Calculations with PBEsol in VASP are used to track down the biaxial strain in the (010) plane at which the band gap of Si2N2O (Cmc2_1) comes to 4.7 eV, allowing a margin of 0.1 eV. Runs are available at 0, +1.2, +2.4 and +3.6 % and at no other settings.

At 0 %, the opening run comes out at 4.9 eV.

The search began at the edge of the range, where the result turned out too high. That narrowed the options to settings on one side only, and the following run, with +1.2 %, gives 4.7 eV. This is within the tolerance of the target value, so no further runs are needed.